Adjusting pressure in GeSnS2O2 (Cmmm) until the change in volume per atom matches the target

Goal: a change in volume per atom of -10.14 % for GeSnS2O2 (Cmmm), within 0.60 %, by tuning the pressure. Calculations: MACE-MPA-0 in MACE. I can only run the calculations at 4, 8, 12 and 16 GPa.

First setting tried: 4 GPa. Result: -4.97 %. My starting point was already at the end of the range, and the result there was too high. That leaves only one direction to go, so the next run was 12 GPa, which gave -11.56 %.

I picked 8 GPa, between 4 GPa and 12 GPa, because the target lies between their results. It gives -8.66 %. The search ends here. -10.14 % lies between what 8 GPa and 12 GPa give, and there is nothing available between them. Both results are outside tolerance. Closest: 12 GPa, -11.56 %. Linear estimate for the target: about 10.0 GPa.